We look for the biaxial strain in the (100) plane at which the volume per atom of FeNiW2O8 (P2) reaches 10.395 Å³, within 0.020 Å³, using PBEsol in VASP. Only the settings -3.6, -2.4, -1.2 and 0 % are available for runs.

The first run, at -1.2 %, gives 10.511 Å³.

It is known that stretching a crystal usually gives it more volume. As the current value is too high, the search moves to -2.4 % and obtains 10.399 Å³. The target of 10.395 Å³ is thus met within the tolerance after two runs.